### Tuning the net spin moment per atom of FeCoB2 (Amm2) by thickness of a film with (010) faces

The target is a net spin moment per atom of 0.39 μB for FeCoB2 (Amm2), with a tolerance of 0.01 μB. The setting varied is the thickness of a film with (010) faces. Each run uses PBE in VASP 6.6.1. The set of possible settings was limited to 4.3, 5.7, 7.2 and 8.6 Å.

We begin at 7.2 Å. The result is 0.43 μB.

The value exceeds the target. A second run at 8.6 Å is needed to find the direction. It yields 0.39 μB. The result is within the tolerance. No further runs are needed.